This section searches 12 crystals that contain barium for a formation energy of -0.8091 eV/atom, within 0.1000 eV/atom. Each candidate is calculated in turn with RPA@r2SCAN in VASP 6.6.1. Atomic positions and cells were relaxed beforehand with r2SCAN.

Each candidate appears below with its known mean atomic mass.

```
candidate         structure  mean atomic mass (u)
Ba2SiGeO6             Fm-3m                  47.1
Ba2ZrTiO6             Fm-3m                  51.0
BaTiO3                 P4mm                  46.6
Ba2SiO4              I4/mmm                  52.4
BaSbH                   R3m                  86.7
BaTiS3                 P4mm                  56.3
BaSn5                P6/mmm                 121.8
BaTiO3                  R3m                  46.6
BaSrSn         half-Heusler                 114.6
Ba2AuAs             Heusler                 136.6
BaTiO3     cubic perovskite                  46.6
Ba2SiGeN4               I-4                  53.9
```

Among crystals that contain barium, a higher mean atomic mass mostly goes with a higher formation energy. The search uses this to pick candidates.

Candidate 1 is BaTiO3 (P4mm), with a formation energy of -3.3649 eV/atom. The target is higher than this. A higher mean atomic mass is needed. BaSrSn, with 114.6 u, yields -0.6761 eV/atom. The target is lower than this. A lower mean atomic mass is needed. BaSbH, with 86.7 u, yields -0.6998 eV/atom. This result is too high. A crystal with a lower mean atomic mass is therefore next. This is Ba2SiGeN4, with a mean atomic mass of 53.9 u. It gives -0.8760 eV/atom. The tolerance is met. The search ends after four runs.